Among 12 crystals that contain arsenic, a crystal with a minimum direct gap of 0.233 eV ± 0.040 eV is sought. Candidates are calculated one after another using FLEUR at the PBEsol level. Prior to these calculations, the structures had been relaxed using r2SCAN. The mean atomic mass of each candidate is already known and is listed below.

| candidate | mean atomic mass (u) |
|---|---|
| In3AsP2 (I-4m2) | 80.2 |
| In7As2P5 (C2) | 79.2 |
| AlB2As3 (P3m1) | 45.6 |
| AlIn2As3 (I-4m2) | 80.2 |
| AlGaSbAs (R3m) | 73.3 |
| Al2InAs2P (Imm2) | 58.3 |
| Al3SbAs2 (P3m1) | 58.8 |
| AlIn3AsP3 (P3m1) | 67.4 |
| Al3AsP2 (I-4m2) | 36.3 |
| B3AsP2 (I-4m2) | 28.2 |
| AlInAs2 (I-42d) | 72.9 |
| Al3AsPN (Imm2) | 33.5 |

Among crystals that contain arsenic, a higher mean atomic mass has mostly been found together with a smaller minimum direct gap in earlier results, and the search is guided accordingly.

AlB2As3 was calculated first and yielded 0.835 eV. To bring the value down, the search moved to a higher mean atomic mass: AlIn3AsP3, with 67.4 u, gave 0.522 eV. As the last result is too high, In3AsP2, with a higher mean atomic mass (80.2 u), was calculated next and gave 0.153 eV. A linear estimate from the last two points places the target near a mean atomic mass of 77.4 u. The closest remaining candidate is In7As2P5, at 79.2 u, which yielded 0.216 eV. The target of 0.233 eV is thereby met within the tolerance, and this crystal is identified as the one sought.